Target: a volume per atom of 15.16 Å³ for VCuTeO (P4/nmm), within 0.02 Å³. To get there, the biaxial strain in the (001) plane is changed and each run is calculated in VASP with PBEsol. The available settings are -1, -0.5, 0, +0.5 and +1 %, and no others can be run.

Starting at -0.5 %, the calculation gives 15.06 Å³.

So far the value is too low. Known from physics: stretching a crystal usually gives it more volume. Next run uses +0.5 % and gives 15.26 Å³.

A straight line through the last two runs reaches the target at about 0.00 %. The nearest available setting is 0 %, which gives 15.16 Å³.

Close enough to 15.16 Å³. Stopped after three runs.